Finding the volume per atom that gives O (diamond) a chosen pressure

Which volume per atom gives O (diamond) a pressure of 7 GPa, within 1 GPa? Runs with r2SCAN in VASP settle it. Runs are possible only at the following settings: 9.827, 10.148, 10.23 and 11.109 Å³.

Starting at 11.109 Å³ gives -9 GPa. The value so far is too low. Since a smaller volume means a higher pressure, the next setting is 10.148 Å³. It gives 2 GPa.

By a straight line through the last two points, the target lies at about 9.711 Å³. 9.827 Å³ is the nearest setting and gives 7 GPa. That result is close enough to 7 GPa. The search stops after three runs.